## CdTe (zinc blende): finding the pressure that gives the wanted density

I looked for the pressure that gives CdTe (zinc blende) a density of 5.50 g/cm³, allowing 0.03 g/cm³ either way. The calculations use LAK in VASP 6.6.1. The available runs cover 0, 1.5, 3 and 4.5 GPa and nothing in between.

The first run, at 0 GPa, gives 5.32 g/cm³.

At this point the value was too low, and it is known that pressure raises the density. Following that, I tried 3 GPa, which gave 5.70 g/cm³.

Drawing a straight line through the last two results puts the target at about 1.4 GPa. At 1.5 GPa, the nearest setting I can use, the result is 5.52 g/cm³.

That is close enough, so no further runs were needed.